## TiSnPb2O6 (Fm-3m): lattice parameter a against pressure

We look for the pressure at which TiSnPb2O6 (Fm-3m) has a lattice parameter a of 7.962 Å. A deviation of up to 0.004 Å is accepted. Each run is a SevenNet-0+D3(BJ) calculation with SevenNet. Runs are only possible at 0, 1.5, 3, 4.5 and 6 GPa.

At 1.5 GPa, the first calculation gives 8.024 Å. The search stands at a value that is too high. It is known that pressure usually shortens the lattice parameters. Following that, the next setting is 3 GPa. It gives 8.002 Å. A linear estimate from the last two points puts the target near 5.7 GPa. We run 6 GPa, the closest setting. It gives 7.959 Å. That is within the tolerance of the target. The search ends here.